Search for the share of O replaced by S that gives Ca3SiO (Imma) a target lattice parameter c

Sought: the share of O replaced by S at which the lattice parameter c of Ca3SiO (Imma) reaches 6.8320 Å, within 0.0060 Å. This is answered by calculations with PET-OMat-S in UPET. Calculations are possible at 0, 8.33, 12.5 and 25 % and at no other setting.

A first run at 8.33 % gives 6.7728 Å.

Too low. Since one run does not show which way to go, 0 % is tried next and gives 6.7023 Å.

A linear estimate from the last two runs puts the target near 15.3 %. The closest setting available is 12.5 %, which gives 6.8088 Å.

Progress was made in the right direction, but more is needed. A run at 25 % gives 6.8298 Å.

This is within the tolerance of the target, and the search ends.

The runs are collected in the following table, in the order in which they were carried out.

| share replaced (%) | c (Å) |
|---|---|
| 8.33 | 6.7728 |
| 0 | 6.7023 |
| 12.5 | 6.8088 |
| 25 | 6.8298 |